**Setting the ionisation energy of ZrHfSe2S2 (single layer) by biaxial strain in its plane**

The aim here is to find the biaxial strain in its plane at which ZrHfSe2S2 (single layer) has an ionisation energy of 5.840 eV, give or take 0.010 eV. Each run uses PBEsol in VASP. For the record, PBE was used to relax the crystal structures before these values were calculated. For this, the options are -1.5, -0.75, 0, +0.75 and +1.5 %, with nothing outside that list.

First up is +1.5 %, giving 6.008 eV. Run one used an extreme setting, and its value was too high. That leaves settings on one side only, and +0.75 % comes next, giving 5.947 eV. The last two runs, joined by a straight line, suggest about −0.57 %. At −0.75 %, the nearest setting on offer, the result is 5.814 eV. The results at −0.75 % and +0.75 % bracket the target. A run at 0 %, between them, gives 5.883 eV. The search ends without a match. The target of 5.840 eV falls between the results for the neighbouring settings −0.75 % and 0 %, and both miss the tolerance. −0.75 % comes closest with 5.814 eV. Interpolating linearly puts the target at roughly −0.47 %.